## Locating the strain along [100] under uniaxial stress at which Si3Ge2SnC2 (Cm) attains a target uniaxial stress

At which strain along [100] under uniaxial stress does the uniaxial stress of Si3Ge2SnC2 (Cm) come to 3.92 GPa, within 0.40 GPa? This question is addressed by PET-OMat-S calculations performed with UPET. The search is restricted to the discrete settings -2, -1, +1 and +2 %.

The search begins at -1 %, where the value is -2.10 GPa. The result to date is too low. It is established that more stretching needs more tensile stress, so the search continues with +2 %, for which a value of 3.84 GPa is obtained. Agreement with 3.92 GPa is thus achieved within the tolerance, concluding the search after two runs.